The aim is the pressure at which GePb3C2 (P3m1) has a lattice parameter c of 22.185 Å, within 0.030 Å. Runs with r2SCAN in the unnamed plane-wave code are used to find it. The available settings are limited to 0, 1, 2 and 3 GPa.

A first calculation at 0 GPa yields 22.450 Å.
It is known that pressure usually shortens the lattice parameters. The value so far being too high, 1 GPa was chosen next and gave 22.190 Å.
This lies within the tolerance of the target, so the search ends.